**The biaxial strain in the (0001) plane required for a target mean nearest-neighbour distance in ZnHgSe2 (P3m1)**

To locate the biaxial strain in the (0001) plane that brings the mean nearest-neighbour distance of ZnHgSe2 (P3m1) to 2.5615 Å (tolerance 0.0008 Å), we carried out a series of PBE calculations with GPAW 26.7.0. Calculations are available only at the following settings: -1, 0, +1 and +2 %.

The first setting, +1 %, gives a value of 2.5671 Å. It is known that stretching a crystal usually moves its atoms apart. As the value so far was too high, the search moved to 0 %, where the result was 2.5617 Å. This agrees with the target of 2.5615 Å within the tolerance, and the search ends after two runs.